## LiCuS (half-Heusler): the pressure required for a given volume per atom

It was to be found at which pressure the volume per atom of LiCuS (half-Heusler) comes to 12.790 Å³, within 0.080 Å³. For this, calculations were run with PBEsol+U in the unnamed plane-wave code. No runs can be made at settings other than 0, 4, 8 and 12 GPa.

At 0 GPa, the first run gave 13.996 Å³. So far the value is too high. The next setting, 4 GPa, was picked on the side indicated by the fact that pressure lowers the volume per atom, and it gave 13.322 Å³. From a straight line through the last two runs, the target is expected at about 7.2 GPa. The closest available setting is 8 GPa, and it gave 12.791 Å³. With this result the target of 12.790 Å³ is reached within the tolerance, and the search was ended after three runs.